### Search among crystals of space group Fm-3m for a target density

For 17 crystals of space group Fm-3m, the question is which one has a density of 12.78 g/cm³ within 0.60 g/cm³. Runs use PBEsol with Quantum ESPRESSO, one crystal at a time. For every candidate the mean atomic mass is available beforehand:

| candidate | mean atomic mass (u) |
|---|---|
| Ba2NaIO6 | 52.1 |
| Cs2AgBiBr6 | 106.2 |
| KSbF6 | 34.4 |
| Si3Sn | 50.7 |
| Ti6AlInC2 | 45.3 |
| Sc6TlSnB2 | 61.4 |
| Sr2TiMnO6 | 37.4 |
| TiAlBi2O6 | 58.9 |
| Ta3Au | 185.0 |
| Cs2AlInH6 | 41.4 |
| MgSc6CdC2 | 43.0 |
| Cs2RbInF6 | 58.0 |
| Ag3W | 126.9 |
| Na2LiInF6 | 28.2 |
| Ba2FeCuO6 | 49.0 |
| Ba2ScTiO6 | 46.3 |
| AlIr7 | 171.6 |

Within crystals of space group Fm-3m, earlier data link a higher mean atomic mass with a higher density in most cases. This guides the choice, and the rule is not applied beyond crystals of space group Fm-3m.

Starting with TiAlBi2O6, the calculated density is 8.63 g/cm³. This is too low, so a crystal with a higher mean atomic mass is next: Cs2AgBiBr6, with 106.2 u. It gives 5.04 g/cm³. With Cs2AgBiBr6, the result moved the wrong way despite its mean atomic mass. Other factors play a part, and the search goes on. The next candidate, Ta3Au, has a higher mean atomic mass of 185.0 u and gives 17.74 g/cm³. By linear estimate from the last two results, the target lies near a mean atomic mass of 154.2 u. The closest remaining candidate, AlIr7 at 171.6 u, gives 20.41 g/cm³. The result for AlIr7 moved away from the target, against the rule of thumb, so the mean atomic mass is not all that counts. The search continues. The next candidate, Ag3W, has a lower mean atomic mass of 126.9 u and gives 12.97 g/cm³. The search stops here, since this crystal meets the target. Total: five runs.